In this example, the question is at which biaxial strain in the (001) plane the minimum direct gap of Zn3P2 (P4_2/nmc) reaches 0.226 eV, within 0.005 eV. To answer it, we run calculations with LDA in SIESTA. Before these calculations, the crystal structures had been relaxed with PBEsol. Before you choose, check which settings are available. The calculations exist only for -1, 0, +1 and +2 %.

Our first try is at 0 %, and it gives 0.298 eV. Since the result is too high and a single run cannot show the direction, we try +1 % next, which gives 0.225 eV. We are now within the tolerance, which ends the search after two runs.